## Search among point defects in crystals that contain nitrogen for a prescribed defect formation energy

Among 12 point defects in crystals that contain nitrogen, a crystal with a defect formation energy of 4.56 eV, within 0.50 eV, was sought. The defect formation energy was calculated for one candidate at a time with LDA in Quantum ESPRESSO.

The maximum shift of a host atom of each candidate, taken from earlier calculations, is listed below.

\begin{tabular}{lrrr}
\hline
candidate & crystal structure & defect & max. shift of a host atom (Å) \\
\hline
ZrSi5N8 & I-4 & Si vacancy (site 2 of 2), cell of 27 atoms & 1.1 \\
Ge3N4 & P31c & N interstitial, cell of 29 atoms & 0.3 \\
YSc3InN5 & Cm & N vacancy (next to 1 In and 5 Sc), cell of 29 atoms & 0.3 \\
SrZrN2 & R-3m & Zr vacancy, cell of 27 atoms & 0.3 \\
Al2GaInN4 & P-42m & Ga-on-In antisite, cell of 32 atoms & 0.1 \\
Al2Ga2PN3 & Pmm2 & N vacancy (site 2 of 3), cell of 31 atoms & 0.2 \\
GaAl3N4 & P3m1 & Al vacancy (site 2 of 3), cell of 31 atoms & 0.2 \\
ScAlInN3 & P3m1 & In-on-Al antisite, cell of 24 atoms & 0.1 \\
Ti4CN3 & Pmmm & N-on-C antisite, cell of 32 atoms & 0.0 \\
Si2GeN4 & R3m & N vacancy (site 1 of 4), cell of 27 atoms & 0.2 \\
ScAlN2 & R3m & Al vacancy, cell of 27 atoms & 0.5 \\
Ge2SiN4 & Pm & Ge vacancy (site 3 of 4), cell of 27 atoms & 0.2 \\
\hline
\end{tabular}

Among point defects in crystals that contain nitrogen, a larger maximum shift of a host atom has mostly gone with a higher defect formation energy in earlier results, and the selection was made accordingly.

First, the Al vacancy in ScAlN2 was calculated. The result is 9.44 eV.

The value lies above the target. The N vacancy in Al2Ga2PN3, whose maximum shift of a host atom is smaller at 0.2 Å, was calculated next and gives 4.14 eV.

This crystal meets the criterion, and the search stops here.